Using r2SCAN in the unnamed code, the share of P replaced by As was adjusted from run to run to bring the maximum zone-centre vibration frequency of ZnSiP2 (I-42d) to 484.5 cm⁻¹, within 1.0 cm⁻¹. The available settings are limited to 0, 25, 50, 75 and 100 %.

A first calculation at 0 % returns 487.4 cm⁻¹. The first run used a setting at one end of the available range, and its value was too high. Only settings on one side therefore remain, and the next is 25 %, which gives 483.8 cm⁻¹. As this is close enough to the target of 484.5 cm⁻¹, no further runs were needed. An interpolation between the calculated points places exactly 484.5 cm⁻¹ at about 20.1 %.